Which of 11 crystals that contain tin has a band gap of 3.35 eV, within 0.08 eV? The band gap is calculated with PBE in Quantum ESPRESSO, one candidate at a time.

The following table lists the mean atomic mass of each candidate, which is already available.

<table>
<tr><th>candidate</th><th>mean atomic mass (u)</th></tr>
<tr><td>SiSn (C2/c)</td><td>73</td></tr>
<tr><td>Ge2SnTe3 (I4/mmm)</td><td>108</td></tr>
<tr><td>Zr2SiSnO8 (I-4m2)</td><td>38</td></tr>
<tr><td>SrSnO3 (Imma)</td><td>51</td></tr>
<tr><td>Hf2Sn3O10 (R-3m)</td><td>58</td></tr>
<tr><td>Ta3Sn (Pm-3n)</td><td>165</td></tr>
<tr><td>V3Cu3Sn2 (P-6m2)</td><td>73</td></tr>
<tr><td>Cs4SnPI3 (P-6m2)</td><td>118</td></tr>
<tr><td>Hf2WSnS8 (C2/m)</td><td>76</td></tr>
<tr><td>Sn3Te2S (P-3m1)</td><td>107</td></tr>
<tr><td>HfSiGeSnO8 (P-1)</td><td>44</td></tr>
</table>

Since earlier results for crystals that contain tin mostly pair a higher mean atomic mass with a smaller band gap, the candidates are chosen accordingly.

We start with HfSiGeSnO8, which gives 1.93 eV.

Below the target, the search moves to a lower mean atomic mass and takes Zr2SiSnO8 (38 u). This gives 3.40 eV.

This crystal meets the target of 3.35 eV within the tolerance, and the search stops.